This section describes a search for the pressure that brings the longitudinal speed of sound of Na2Te (antifluorite) to 4.017 km/s, with a tolerance of 0.030 km/s. All runs use PBEsol in Quantum ESPRESSO. Runs are restricted to the settings 0, 2, 4 and 6 GPa.

The search is started at 0 GPa, where 3.415 km/s is found. Because the first run was placed at the end of the available range and its value was too low, the search is restricted to the settings on one side. The next run uses 2 GPa, and 3.669 km/s is obtained. A linear estimate places the target at about 4.7 GPa. Since 4 GPa is the nearest setting available, the next run is made there, with a result of 3.856 km/s. The last two runs are joined by a straight line, which meets the target at roughly 5.7 GPa. A run at 6 GPa, the nearest available setting, yields 4.006 km/s. This result is accepted as within the tolerance, and the search is concluded.